This search looks for the pressure at which BaSrNb2O6 (P4/mmm) reaches a volume per atom of 13.7 Å³, within 0.1 Å³. I ran the calculations with SevenNet-0 in SevenNet. My runs are restricted to a fixed set of settings, namely 0, 5, 10 and 20 GPa.

I began with a run at 0 GPa, which gave 14.0 Å³. The value so far is too high. Since pressure lowers the volume per atom, I moved to 5 GPa, which gave 13.6 Å³. The result lies within the tolerance of the target, so no further runs are needed. The exact target of 13.7 Å³ corresponds to roughly 3.75 GPa, interpolated between the runs.